This section searches for the biaxial strain in the (001) plane that brings the density of AlGa3In4As2P6 (Pm) to 4.461 g/cm³, to within 0.008 g/cm³, using PBE calculations in VASP 6.6.1. Runs are possible at -2.4, -1.6, -0.8 and 0 %, and not at any setting in between.

The first run, at 0 %, gives 4.402 g/cm³.

It is known that stretching a crystal usually lowers its density. As the value obtained so far is too low, the search moves to -1.6 %, and the result there is 4.510 g/cm³.

A linear estimate from the last two results places the target near -0.87 %, so the next run is at -0.8 %, the closest setting. It gives 4.456 g/cm³.

Since this falls within the tolerance, the search is complete after three runs.